Among 9 crystals that contain vanadium, one with a density of 10.2 g/cm³ within 0.3 g/cm³ is sought. LDA calculations in ABINIT treat one candidate at a time.

Each candidate with its known mean atomic mass:

| candidate | mean atomic mass (u) |
|---|---|
| VAlFe2 (Heusler) | 47.4 |
| TiVC2 (P4/mmm) | 30.7 |
| Ta2VN3 (P-6m2) | 75.8 |
| VH (rock salt) | 26.0 |
| Ta3V (Fm-3m) | 148.4 |
| Nb2VB6 (R-3m) | 33.5 |
| VMoC2 (P-3m1) | 42.7 |
| VRuSi (half-Heusler) | 60.0 |
| MgVPO6 (Cm) | 22.5 |

Among crystals that contain vanadium, a higher mean atomic mass has mostly gone with a higher density in earlier results. The choice of the next candidate relies on this, within crystals that contain vanadium only.

1. VH comes first and gives 6.0 g/cm³.
2. The result falls short of the target. Next is Ta2VN3, whose mean atomic mass is higher at 75.8 u, and it gives 13.0 g/cm³.
3. Linear estimate: a mean atomic mass of about 55.9 u. The nearest remaining candidate, VRuSi (60.0 u), gives 6.7 g/cm³.

Search result: none. The expected mean atomic mass lies between 60.0 u and 75.8 u, according to the search rule and the values computed so far. None of the untried candidates has a mean atomic mass in this range. The closest value, 13.0 g/cm³, belongs to Ta2VN3.